### Target density of In3Ni2Pd (Cmmm): determination of the biaxial strain in the (001) plane

At which biaxial strain in the (001) plane does the density of In3Ni2Pd (Cmmm) reach 8.53 g/cm³, within 0.02 g/cm³? Calculations with r2SCAN in VASP answer this. Calculations are available only at 0, +1, +2 and +3 %.

The search begins at 0 %, giving 8.64 g/cm³. The value so far is too high. Since stretching a crystal usually lowers its density, the next setting is +1 %, which gives 8.52 g/cm³. The target 8.53 g/cm³ is met within the tolerance, which ends the search after two runs. Interpolated between runs, 8.53 g/cm³ corresponds to about +0.92 %.